At which biaxial strain in the (001) plane does the density of Ti2SiGe3 (C222) reach 6.08 g/cm³, within 0.02 g/cm³? Calculations with MACE-MPA-0 in MACE 0.3.16 answer this. Calculations are available only at the following settings: -2, -1, 0, +1 and +2 %.

At +1 %, the result is 5.99 g/cm³. So far the result is too low. It is known that stretching a crystal usually lowers its density. The search therefore continues with -1 % and obtains 6.17 g/cm³. Drawing a straight line through the last two results puts the target near 0.0 %. At the nearest setting, 0 %, the result is 6.08 g/cm³. Here the result meets the tolerance, and the search ends.